Strain along [110] under uniaxial stress required for a target minimum direct gap in SiO2 (rutile)

We want to find the strain along [110] under uniaxial stress that brings the minimum direct gap of SiO2 (rutile) to 4.92 eV, within 0.02 eV. The minimum direct gap is calculated with LDA (VWN), using FLEUR. Structural relaxation was done in advance with PBEsol, and these calculations start from the relaxed structures. Only the settings 0, +1.5, +3 and +4.5 % can be used for the calculations.

Starting at 0 %, the calculation gives 5.35 eV. The starting setting sat at the edge of what is available, and the value it produced is too high. That leaves only settings on one side. Running +3 % next gives 5.07 eV. The straight line through the last two points crosses the target at about +4.6 %. Running at +4.5 %, the closest available setting, gives 4.93 eV. This meets the tolerance, and no further runs are needed.